Which value of the biaxial strain in the (110) plane brings Mg2NiAu (P4/mmm) to the wanted mean nearest-neighbour distance

My goal was a mean nearest-neighbour distance of 2.7600 Å for Mg2NiAu (P4/mmm), within 0.0004 Å, by adjusting the biaxial strain in the (110) plane. I did the calculations in Quantum ESPRESSO at the PBE level. Runs are possible only at -1, -0.5, 0, +0.5 and +1 %.

I started at 0 % and got 2.7630 Å. The value so far was too high. Since stretching a crystal usually moves its atoms apart, I knew which side to go to, and the next run at -1 % gave 2.7598 Å. This is close enough to 2.7600 Å, and the search ended with that run.